The exercise asked at which biaxial strain in the (001) plane the electronic permittivity of SiSn3C4 (P-43m) reached 9.35, within 0.01. Calculations with PBEsol in VASP were used to answer it. Calculations were limited to the settings -0.75, 0, +0.75 and +1.5 %.

The search started with a run at 0 %, which gave 9.27. Too low, but one run alone did not reveal which way to move. A run at +1.5 % followed and gave 9.46. The linear estimate from the last two runs was about +0.63 %. The closest setting available was +0.75 %, and it gave 9.35. This was within the tolerance of the target, and the search ended after three runs.